The question here is which strain along [0001] under uniaxial stress brings the transverse strain of CoPdO2 (R-3m) to 0.658 %, with a tolerance of 0.060 %. The runs were done with PBEsol+U in the unnamed plane-wave code. Keep in mind that runs can be done only at -2, -1, +1 and +2 %.

At +1 %, the first result is -0.307 %.

The value so far is too low. Since a crystal that is stretched in one direction usually shrinks across it, the next run uses -1 %, which gives 0.327 %.

A straight line through the last two runs reaches the target at about -2.0 %. The nearest available setting is -2 %, which gives 0.676 %.

This is within the tolerance, so the search ends here.

For reference, here are all the runs in the order they were carried out.

```
strain (%)  transverse strain (%)
1                          -0.307
-1                          0.327
-2                          0.676
```